Search over pressure for a chosen density of AlRu (CsCl type)

I want to know at which pressure the density of AlRu (CsCl type) reaches 8.459 g/cm³, within 0.020 g/cm³. I answer this with MS2 calculations in VASP 6.6.1. The available runs cover 0, 3, 6 and 12 GPa and nothing in between.

My first calculation is at 0 GPa. It gives 8.050 g/cm³. At this point the value was too low, and it is known that pressure raises the density. Following that, I tried 6 GPa, which gave 8.257 g/cm³. A straight line through the last two runs reaches the target at about 11.9 GPa. The nearest setting available is 12 GPa, which gives 8.448 g/cm³. That is within the tolerance, so I ended the search here after three runs.

Below is the full set of runs mentioned above, from first to last.

| pressure (GPa) | density (g/cm³) |
|---|---|
| 0 | 8.050 |
| 6 | 8.257 |
| 12 | 8.448 |